Target density: a search across crystals that contain selenium

I looked for a crystal among 14 crystals that contain selenium with a density of 3.083 g/cm³, within 0.200 g/cm³, calculating the density for one candidate at a time with PET-MAD-S 1.6 in UPET.

The following table lists the mean atomic mass of each candidate, which was known before the search.

```
candidate	structure	mean atomic mass (u)
Hg3SeS2	Cm	124.1
Hf2Pt2SeS7	Cm	87.5
Mg2SeS	Cm	39.9
InSe	CsCl type	96.9
Pb12TeSeS10	C2/m	125.6
Zn5Te3Se2	R3m	86.8
ZnPtTeSe	P4/mmm	116.8
ZnGa2Se4	I-4	74.4
SnPb2Se2S	P3m1	120.5
Y3SeS2	Immm	68.3
Hg2PbTeSe2	Immm	149.0
MgCu3Se2S2	P3m1	54.6
Zn4PtTe4Se	P4mm	104.6
Ta2NbWSe8	P2/m	105.9
```

For crystals that contain selenium, earlier calculations show that the density mostly rises with the mean atomic mass: a higher mean atomic mass usually comes with a higher density. This guided my choice. The first candidate is Y3SeS2, whose density comes out as 5.146 g/cm³. The value is above the target. Moving to a lower mean atomic mass, I calculated Mg2SeS, whose mean atomic mass is 39.9 u, and found 2.708 g/cm³. The last two results, joined by a straight line, point to a mean atomic mass of about 44.3 u. Among those left, MgCu3Se2S2 is closest, at 54.6 u. It yields 4.553 g/cm³. I stopped the search at this point. The results and the search rule put the wanted mean atomic mass between 39.9 u and 54.6 u, but no untried candidate lies in this interval. Of the crystals I computed, Mg2SeS came closest, at 2.708 g/cm³.